Sought among 12 crystals of three elements: an elastic constant C44 of 23.7 GPa, within 4.0 GPa. Candidates are calculated one at a time with PBE in VASP.

Each candidate's volume per atom is already known from earlier calculations:

| candidate | structure | volume per atom (Å³) |
|---|---|---|
| Zn2TeS | R3m | 24.735 |
| ScGaO3 | R32 | 11.060 |
| InAlN2 | R3m | 13.246 |
| HfTaC2 | P4/mmm | 11.804 |
| TiGeO4 | F-43m | 23.139 |
| AlBO3 | R-3c | 8.150 |
| Y4PTe3 | Pm-3m | 27.693 |
| CaSnO3 | R-3 | 13.870 |
| KBiS2 | R-3m | 27.872 |
| TiAl2Pt | Heusler | 15.189 |
| ScSn3N4 | Pm-3m | 13.874 |
| Mg2SeS | P3m1 | 24.904 |

The search is guided by earlier results for crystals of three elements: where the volume per atom is larger, the elastic constant C44 is mostly lower.

First candidate: ScGaO3, 69.0 GPa. The value is above the target, so the next candidate has a larger volume per atom. This is ScSn3N4 (13.874 Å³), which gives 57.5 GPa. A straight line through the last two results puts the target at a volume per atom of about 22.145 Å³. Nearest among those left is TiGeO4 (23.139 Å³), giving 28.9 GPa. A straight line through the last two results gives a volume per atom of about 24.824 Å³. The nearest candidate left, Mg2SeS with 24.904 Å³, gives 16.4 GPa. The last two results, joined linearly, point to a volume per atom of about 23.873 Å³. Of those left, Zn2TeS is closest (24.735 Å³). Result 22.4 GPa. Match found after five runs: this crystal meets 23.7 GPa within tolerance.